# Searching crystals that contain nitrogen for a target minimum direct gap

Target: a minimum direct gap of 1.418 eV, within 0.100 eV. Candidates: 9 crystals that contain nitrogen. Method: PBEsol in FLEUR, one candidate per run. The crystal structures were relaxed beforehand with PBE.

The candidates and their known mean atomic masses:

| candidate | structure | mean atomic mass (u) |
|---|---|---|
| Sc2AlInN4 | Cmmm | 35.97 |
| AlGa5N6 | P31m | 38.30 |
| ScGaInN3 | C2/c | 45.25 |
| GaAlN2 | I4_1/amd | 31.18 |
| AlN | zinc blende | 20.49 |
| LuAlN2 | I4_1/amd | 57.49 |
| Al3BN4 | P-43m | 18.47 |
| ScAl3N4 | P-43m | 22.74 |
| Mg2SiSnN4 | I-4 | 31.43 |

The choice draws on earlier results for crystals that contain nitrogen: there, a higher mean atomic mass usually comes with a smaller minimum direct gap.

1. Candidate one is Mg2SiSnN4, at 2.270 eV.
2. Above the target. Next is AlGa5N6, whose mean atomic mass is higher at 38.30 u, giving 2.041 eV.
3. By a linear estimate from the last two results, the target lies near a mean atomic mass of 56.99 u. The closest candidate left is LuAlN2 (57.49 u), which yields 0.978 eV.
4. A straight line through the last two results puts the target at a mean atomic mass of about 49.55 u. Of the remaining candidates, ScGaInN3 comes nearest, at 45.25 u, and gives 1.541 eV.

The search ends without a match. The results so far and the rule that guided the search indicate that the wanted crystal should have a mean atomic mass between 45.25 u and 57.49 u, but no untried candidate falls in that range. The closest result was that of ScGaInN3, at 1.541 eV.